The target is a density of 4.552 g/cm³, within 0.300 g/cm³, among 10 crystals that contain silicon. Calculations with PBE in VASP were done for one candidate at a time.

The table below gives the mean atomic mass of every candidate, which was known beforehand.

| candidate | structure | mean atomic mass (u) |
|---|---|---|
| HfPtSi | half-Heusler | 133.89 |
| PdPtRu2Si4 | Pm | 77.00 |
| HfTiSi2Ge2 | P2 | 71.30 |
| Pt7IrSi8 | Pm | 111.40 |
| Si3Ge7Sn2 | P3m1 | 69.17 |
| SiGeSn2O8 | Pmmm | 38.84 |
| Si4SnC | Cm | 40.51 |
| CeSiO4 | I4_1/amd | 38.70 |
| ZnSiPb | P6_3/mmc | 100.22 |
| Si3C | P-4m2 | 24.07 |

Previous results indicate that, for crystals that contain silicon, those with a higher mean atomic mass tend to have a higher density as well. I used this to select the candidates.

For the first candidate, HfPtSi, the density is 11.775 g/cm³. Since the result is too high, I moved to Si4SnC, whose mean atomic mass is lower at 40.51 u, and this gives 3.363 g/cm³. Since the result is too low, I moved to Si3Ge7Sn2, whose mean atomic mass is higher at 69.17 u, and this gives 4.627 g/cm³. The result is within the tolerance of the target, which means this is the crystal being looked for. The search took three runs.